Among 9 crystals that contain gallium, the aim was a volume per atom of 13.48 Å³ to within 0.60 Å³. Each candidate was calculated in turn with PET-OMat-S in UPET.

For guidance, the mean atomic mass was already available for every candidate, as listed.

```
candidate      structure  mean atomic mass (u)
Al3Ga3As4P2           Cm                 54.31
Y2Sc2GaN5             Cm                 40.75
Ga2InP3             P3m1                 57.86
Al3GaSb3As          Amm2                 73.86
AlGaIn2Sb2As2         P1                 89.96
ScZrGa2             Pmmm                 68.91
GaInSe3              R3c                 84.29
Al2GaBSbAs5          R3m                 63.09
Al2GaAs3           I-4m2                 58.08
```

The choice was guided by earlier results for crystals that contain gallium: a higher mean atomic mass mostly went with a larger volume per atom.

The volume per atom of Y2Sc2GaN5, the first candidate, was 12.74 Å³.

Since the result was too low, we chose Ga2InP3, with a higher mean atomic mass of 57.86 u. It gave 22.70 Å³.

This was too high, so the next candidate had a lower mean atomic mass: Al3Ga3As4P2, at 54.31 u. It gave 22.68 Å³.

The search ended without a match. Going by the results so far and the rule that guided the search, the wanted crystal should have had a mean atomic mass between 40.75 u and 54.31 u, but none of the untried candidates fell in that range. The closest result was that of Y2Sc2GaN5, at 12.74 Å³.